Finding a target minimum direct gap among crystals that contain gallium

Using Quantum ESPRESSO with WC, candidates from 12 crystals that contain gallium are calculated one by one until one has a minimum direct gap of 1.1 eV within 0.1 eV. Geometries come from an earlier relaxation with r2SCAN.

The table below lists the mean atomic mass of each candidate, which is already known.

| candidate | structure | mean atomic mass (u) |
|---|---|---|
| GaInS3 | C2/m | 56.1 |
| Y6ScGaN8 | P2/m | 47.5 |
| Sc2AlGaO6 | P-6m2 | 28.3 |
| BaHfGa2O6 | P4/mmm | 55.1 |
| GaCuW2O8 | C2/c | 52.4 |
| Sc2AlGaO6 | R3 | 28.3 |
| Sc3Al3Ga2As8 | Cmm2 | 59.7 |
| Sc3Al3Ga2N8 | Cmm2 | 29.2 |
| Al3Ga3In2N8 | Pm | 39.5 |
| ScGaN2 | Pmmn | 35.7 |
| Y2GaInO6 | R3 | 45.8 |
| GaIn5P6 | P-4m2 | 69.1 |

The choice is guided by earlier results for crystals that contain gallium: where the mean atomic mass is higher, the minimum direct gap is mostly smaller. With Sc2AlGaO6 (P-6m2) as the starting point, the result is 3.3 eV. Too high. Turning to a higher mean atomic mass, the next candidate is GaCuW2O8 (52.4 u), which gives 0.9 eV. Linear estimate: a mean atomic mass near 50.4 u. The closest remaining candidate is Y6ScGaN8 at 47.5 u, which yields 0.3 eV. The result for Y6ScGaN8 moved away from the target, against the rule of thumb, so mean atomic mass is not all that counts. The search goes on. Since the result falls short of the target, Al3Ga3In2N8 follows, with a lower mean atomic mass of 39.5 u, and yields 1.0 eV. With a result matching 1.1 eV, this crystal is the one looked for. It took four runs.